### A crystal with a chosen longitudinal speed of sound among crystals that contain germanium

Using PBEsol in GPAW, the longitudinal speed of sound was calculated for one candidate at a time, to find which of 11 crystals that contain germanium reaches 6.581 km/s, within 0.100 km/s.

The table lists the mean nearest-neighbour distance of the candidates, as obtained in earlier calculations.

<table>
<tr><th>candidate</th><th>structure</th><th>mean nearest-neighbour distance (Å)</th></tr>
<tr><td>Be2SiGeAs2P2</td><td>P1</td><td>2.216</td></tr>
<tr><td>TiTaGe2</td><td>R-3m</td><td>2.569</td></tr>
<tr><td>Ti3Ta3SiGe2</td><td>P-62m</td><td>2.576</td></tr>
<tr><td>SrGeO3</td><td>cubic perovskite</td><td>2.064</td></tr>
<tr><td>Ba3Ge2</td><td>P4_32_12</td><td>3.058</td></tr>
<tr><td>Si2GeC</td><td>I-42d</td><td>2.047</td></tr>
<tr><td>SiGe</td><td>Pmm2</td><td>2.396</td></tr>
<tr><td>Si2GeO6</td><td>C2</td><td>1.649</td></tr>
<tr><td>GeS</td><td>R3m</td><td>2.566</td></tr>
<tr><td>Si4Ge3C</td><td>P-43m</td><td>2.148</td></tr>
<tr><td>Li4Ga4SiGe3</td><td>P-43m</td><td>2.566</td></tr>
</table>

Earlier results for crystals that contain germanium show that those with a larger mean nearest-neighbour distance mostly have a lower longitudinal speed of sound. This guides the choice of the next candidate. A first calculation for Si2GeC yields a longitudinal speed of sound of 8.147 km/s. Above the target, so the search turns to a larger mean nearest-neighbour distance. For SiGe, with a mean nearest-neighbour distance of 2.396 Å, the result is 6.323 km/s. A straight line through the last two results puts the target at a mean nearest-neighbour distance of about 2.347 Å. Of the crystals left, Be2SiGeAs2P2 comes nearest (2.216 Å), and it gives 6.642 km/s. This crystal is the one we were looking for, so the search stops here.